Among 10 films with (100) faces, one with an ionisation energy of 4.3 eV within 0.1 eV is sought. HSE03 calculations in VASP 6.6.1, one candidate at a time. Prior structure relaxation: PBE. Earlier calculations give the band gap of each candidate:

```
candidate,crystal structure,film,band gap (eV)
In3AsP2(100),I-4m2,6.4 Å,1.025
SrSnN2(100),P4/nmm,8.0 Å,0.911
Sc2Al3GaN6(100),C2/m,13.6 Å,1.527
SiGe(100),Pmma,"9.9 Å, H-capped",1.582
SiGeO4(100),Cmmm,12.3 Å,3.994
HfTiO4(100),I-4m2,5.9 Å,3.780
NaBiS2(100),Fdd2,8.1 Å,2.303
Sc2GeTe4(100),I-4m2,5.9 Å,1.259
In3Sb2As(100),I-4m2,4.6 Å,1.309
SiGe2(100),I-4m2,"8.0 Å, H-capped",1.723
```

The search is guided by earlier results for films with (100) faces: where the band gap is larger, the ionisation energy is mostly higher as well.

The first candidate, SiGe(100), gives 4.8 eV.

The result is too high, which points to a smaller band gap. The next candidate is therefore Sc2GeTe4(100), with a band gap of 1.259 eV, and it gives 5.2 eV.

For Sc2GeTe4(100) the value went the wrong way, so band gap is not the only factor. Continuing. To bring the value down, the next pick had a smaller band gap. It was SrSnN2(100), whose band gap was 0.911 eV, and the result was 4.2 eV.

Close enough to 4.3 eV, so this is the crystal sought.